# A target shear modulus among crystals of space group R-3m

I look for a shear modulus of 108 GPa, within 6 GPa, among 13 crystals of space group R-3m. The calculations are done with MACE-MPA-0+D3(BJ) in MACE, one crystal at a time.

Earlier calculations give me the volume per atom for each candidate, as follows.

| candidate | volume per atom (Å³) |
|---|---|
| GaS | 22.065 |
| Bi3SbSe6 | 27.787 |
| SiGe5N8 | 9.675 |
| Sc3Zn2GaO8 | 11.698 |
| MgHgO2 | 13.532 |
| Y2AlGa2N5 | 11.084 |
| NaTlSe2 | 24.644 |
| YSc4N5 | 11.864 |
| TaAgN2 | 13.492 |
| CsLaTe2 | 42.575 |
| ZrHf3O8 | 10.854 |
| Al2AsCNO | 11.412 |
| InCuO2 | 14.043 |

Earlier results for crystals of space group R-3m show that those with a larger volume per atom mostly have a lower shear modulus. I use this to guide my choice. I start with MgHgO2, whose shear modulus comes out at 29 GPa. The result is too low. The next candidate should have a smaller volume per atom, so I take SiGe5N8, with 9.675 Å³, and obtain 171 GPa. A linear estimate from the last two runs gives a volume per atom of about 11.386 Å³. The closest candidate still available is Al2AsCNO, at 11.412 Å³, and it comes out at 69 GPa. The value falls short, so I look for a smaller volume per atom and pick ZrHf3O8, at 10.854 Å³. Its result is 107 GPa. The result lies within the tolerance of the target, which makes this the crystal I wanted.